# Finding the shear strain between [001] and [110] that gives AlRu (CsCl type) a set maximum zone-centre phonon frequency without LO shift

At which shear strain between [001] and [110] does the maximum zone-centre phonon frequency without LO shift of AlRu (CsCl type) reach 345 cm⁻¹, within 2 cm⁻¹? r2SCAN calculations in VASP answer this. Calculations are limited to the settings 0, +1.5, +3 and +4.5 %.

The run at 0 % comes first and returns 325 cm⁻¹.

The first run used an end setting of the range and its result was too low, so only settings on one side remain. The next is +1.5 %, which gives 336 cm⁻¹.

A linear estimate based on the last two runs gives about +2.7 %. The closest setting available is +3 %, with 346 cm⁻¹.

The result is close enough to 345 cm⁻¹, and the search ends here.

Below are the runs described above, in order of execution.

| strain (%) | max. phonon at Γ, no LO shift (cm⁻¹) |
|---|---|
| 0 | 325 |
| 1.5 | 336 |
| 3 | 346 |